We look among 8 crystals of space group P6/mmm that contain phosphorus for one with a density of 3.28 g/cm³, to within 0.10 g/cm³. Each candidate is calculated separately with PBE in VASP 6.6.1.

The candidates and their known mean atomic mass are listed below.

```
candidate  mean atomic mass (u)
Ge2P                         59
In3PN2                       67
GaP2                         44
TaHg2P3                     113
LiGe2P3                      41
Al4B3P                       21
Lu2Si3P                      78
Sb2P3H                       56
```

Among crystals of space group P6/mmm that contain phosphorus, a higher mean atomic mass has mostly gone with a higher density in earlier results, and this guides which candidate to try next. The calculation for GaP2, our first candidate, returns 4.17 g/cm³. Too high. We move to a crystal with a lower mean atomic mass, namely LiGe2P3 (41 u), which gives 3.27 g/cm³. That meets the requirement, and this crystal is the one the search was after. The search took two runs.